Finding the strain along [010] under uniaxial stress that gives CdSnO3 (Pnma) a chosen effective hole mass

Calculations with r2SCAN in VASP are used to find out at which strain along [010] under uniaxial stress the effective hole mass of CdSnO3 (Pnma) equals 1.993 mₑ, within 0.010 mₑ. Only the following settings are available for runs: 0, +0.75, +1.5 and +2.25 %.

Starting at 0 %, we find 1.931 mₑ. An initial calculation at the limit of the range gave a value below the target. Only settings in one direction are therefore left, and +1.5 % follows with 2.057 mₑ. A straight line through the last two runs reaches the target at about +0.74 %. The nearest available setting is +0.75 %, which gives 1.987 mₑ. That is within the tolerance, and the search is complete.